At what pressure does the band gap of RbPbI2Br (Pmmm) reach 0.723 eV, within 0.060 eV? Calculations with PBEsol in GPAW answer this. The choice of setting is limited to 0, 1.5, 3 and 6 GPa.

The first setting tried is 0 GPa. It yields 2.000 eV. The result is too high, and the first run sat at the edge of the range. So only one direction is left. Running 1.5 GPa gives 1.684 eV.

A straight line through the last two runs reaches the target near 6.1 GPa. The nearest available setting is 6 GPa, which gives 0.740 eV. The target is 0.723 eV, and this result lies within the tolerance. We stop here.